The task is to find which of 10 crystals of space group Fmm2 that contain bromine has a formation energy of -0.138 eV/atom, within 0.030 eV/atom. For this, the formation energy of one candidate after another is calculated with PET-OMAD-S, using UPET. From earlier calculations, the volume per atom is already available for every candidate. These values are shown below.

\begin{tabular}{lr}
\hline
candidate & volume per atom (Å³) \\
\hline
Rb2SnI3Br3 & 37.916 \\
Cs2Ag2Br3Cl3 & 29.139 \\
Cs2TeBr3Cl3 & 33.868 \\
Cs2Au2Br3Cl3 & 30.940 \\
Ag3SBr & 21.422 \\
Zn4Cd2Hg2P4Br3Cl & 25.390 \\
Na3As2PBr2 & 29.111 \\
Cs2SnI3Br3 & 39.297 \\
Zn4Cd2Hg2P4BrCl3 & 24.662 \\
Cs2Cu2Br3Cl3 & 27.630 \\
\hline
\end{tabular}

In earlier results for crystals of space group Fmm2 that contain bromine, crystals with a larger volume per atom mostly showed a lower formation energy. Candidates are therefore picked with this trend in mind.

The search is started with Cs2Cu2Br3Cl3. Its formation energy comes out as -1.136 eV/atom.

A smaller volume per atom should bring the value up, so Ag3SBr is chosen, with 21.422 Å³. Its result is -0.152 eV/atom.

The crystal that was sought has thus been found.